This part of the data set asks which of 11 crystals of two elements has a band gap of 4.14 eV, within 0.30 eV. The band gap is calculated for one candidate at a time with r2SCANh in the unnamed code. Before these calculations, all structures were relaxed with a different method, PBEsol.

Below, the candidates are listed with their mean atomic mass, which did not need to be calculated for the search.

| candidate | structure | mean atomic mass (u) |
|---|---|---|
| Ti3Ga | P6_3/mmc | 53.33 |
| GeO2 | rutile | 34.88 |
| TiO2 | Pbcn | 26.62 |
| CO2 | I-42d | 14.67 |
| Si2C3 | R3m | 18.44 |
| Cu2O | Pn-3m | 47.70 |
| Li2O | Pn-3m | 9.96 |
| SnO2 | P4_2/mnm | 50.24 |
| SiO2 | P3_221 | 20.03 |
| WO3 | R-3c | 57.96 |
| TiO2 | I4_1/amd | 26.62 |

Among crystals of two elements, earlier results suggest that the band gap mostly falls as the mean atomic mass rises. The search uses this to choose the next candidate.

Ti3Ga is calculated first, with a result of 0.00 eV. To bring the result up, the search picks a crystal with a lower mean atomic mass: TiO2 (Pbcn) (26.62 u). It gives 3.90 eV. It matches the target of 4.14 eV, so the search ends here.